Protocol: finding a chosen mean nearest-neighbour distance within a set of crystals of space group Pmc2_1

Target: a mean nearest-neighbour distance of 1.9090 Å, within 0.0200 Å, among 11 crystals of space group Pmc2_1. Method: PBE in SIESTA 5.4.2, one candidate per run. As a guide, the mean atomic mass of each candidate, already known, is listed in the following table.

\begin{tabular}{lr}
\hline
candidate & mean atomic mass (u) \\
\hline
CoAgSi2 & 56 \\
Pt2SiGe & 123 \\
Pt2SiPb & 156 \\
NiPdSiGe & 66 \\
GaAlN2 & 31 \\
ZrSiO4 & 31 \\
ZnCdSe2 & 84 \\
CoPtSi2 & 78 \\
Pt2SiSn & 134 \\
NiPtSiGe & 89 \\
InAlN2 & 42 \\
\hline
\end{tabular}

Earlier results for crystals of space group Pmc2_1 show that those with a higher mean atomic mass mostly have a larger mean nearest-neighbour distance. This guides the choice of the next candidate. The first run is for CoPtSi2 and gives 2.3167 Å. Since the value is too high, the next crystal should have a lower mean atomic mass. The choice is GaAlN2, at 31 u, and it yields 1.9221 Å. This crystal is the one that was looked for, so the search ends here.